Which of 13 crystals of space group Cm has an estimated Vickers hardness of 8 GPa, to within 1 GPa? The estimated Vickers hardness is obtained candidate by candidate from PET-OMat-S calculations in UPET. The volume per atom of every candidate is known from earlier calculations and is given in the following table.

```
candidate     volume per atom (Å³)
Si7Ge4Sn                     22.59
Al2InB3SbAs5                 20.27
Ga3SbAsP                     24.83
AlGa2In3N6                   13.57
AlIn4Sb5                     35.16
Al2In4As3P3                  25.84
AlB3As2P2                    14.94
Si4SnC5                      11.50
B5P4N                        10.50
AlGaIn2Sb4                   33.24
InB4P5                       13.89
Si2GeSn5                     30.60
AlIn5As3P3                   26.93
```

Among crystals of space group Cm, a larger volume per atom has in earlier results mostly gone together with a lower estimated Vickers hardness, and the selection follows this relation. For the first candidate, AlGaIn2Sb4, the calculation gives 3 GPa. This is too low, so a crystal with a smaller volume per atom is taken next: AlIn5As3P3, whose volume per atom is 26.93 Å³. It gives 4 GPa. A result below the target calls for a crystal with a smaller volume per atom. The next candidate, Si7Ge4Sn (22.59 Å³), gives 7 GPa. With its result inside the tolerance, this crystal is the one sought, and no further candidates are examined.